# Tuning the band gap of MgGeO3 (Cmcm) by biaxial strain in the (010) plane

A series of r2SCAN calculations in the unnamed plane-wave code was undertaken to establish the biaxial strain in the (010) plane at which the band gap of MgGeO3 (Cmcm) lies within 0.040 eV of 3.404 eV. The available settings are limited to -2, -1, 0, +1 and +2 %, and calculations at intermediate values are not possible.

The initial run was made at 0 % and produced 3.675 eV. This value is too high, and a single run does not show in which direction to proceed. A second run was therefore made at +1 %, giving 3.484 eV.

As the last step did not go far enough, though in the right direction, the next setting was +2 %. It produced 3.288 eV. Although the target of 3.404 eV lies between the results of the neighbouring settings +1 % and +2 %, neither result is within the tolerance, and the search concludes here. The closest is +1 %, with 3.484 eV. A linear estimate between the two results puts the target near +1.4 %.